### Screening crystals of space group R3m for a target minimum direct gap

Which of 8 crystals of space group R3m has a minimum direct gap of 1.51 eV? A deviation of up to 0.10 eV is accepted. The minimum direct gap is computed with DD-r2SCANH in the unnamed code, for one crystal after another. The structures used here come from a prior relaxation with r2SCAN.

The following table lists the mean atomic mass of the candidates, which is already known.

| candidate | mean atomic mass (u) |
|---|---|
| InGaZnO4 | 44.8 |
| Al2In3N5 | 46.8 |
| AlGa4As5 | 68.0 |
| AlGa4N5 | 37.6 |
| AlGa4P5 | 46.1 |
| Al2Ga3As5 | 63.8 |
| Al2Ga3N5 | 33.3 |
| Al2In3As5 | 77.3 |

For crystals of space group R3m, earlier results show a trend. Where the mean atomic mass is higher, the minimum direct gap is mostly smaller. The choice of candidates follows this trend.

Candidate one is InGaZnO4. It yields 4.02 eV. Since the value is too high, the next crystal needs a higher mean atomic mass. Al2In3As5 has a mean atomic mass of 77.3 u. Its calculated value is 1.14 eV. Fitting a straight line to the last two results gives a mean atomic mass of about 73.1 u. Of the candidates left, AlGa4As5 is closest, with 68.0 u. It yields 1.58 eV. This is the crystal the search was looking for. It was found after three runs.